The question was at which shear strain between [100] and [010] the effective hole mass of MgZrTiO5 (Amm2) reaches 3.252 mₑ, within 0.007 mₑ. It was answered by calculations with PBEsol in VASP 6.6.1. No runs can be made at settings other than 0, +1.5, +3 and +4.5 %.

At 0 %, the first run gave 3.122 mₑ. Since the first run already used an extreme setting and its value came out too low, the search could only continue in one direction. The next run was made at +1.5 %, which gave 3.137 mₑ.

The step brought the value closer, but not close enough, so +3 % was tried next, further in the same direction. It gave 3.179 mₑ. A linear estimate from the last two runs puts the target at about +5.6 %, so the nearest setting available, +4.5 %, was used next. It gave 3.253 mₑ. The target of 3.252 mₑ is met within the tolerance, so no further runs were needed.

Below, each of the runs is listed in the order in which it was done.

```
strain (%)  hole mass (mₑ)
0                    3.122
1.5                  3.137
3                    3.179
4.5                  3.253
```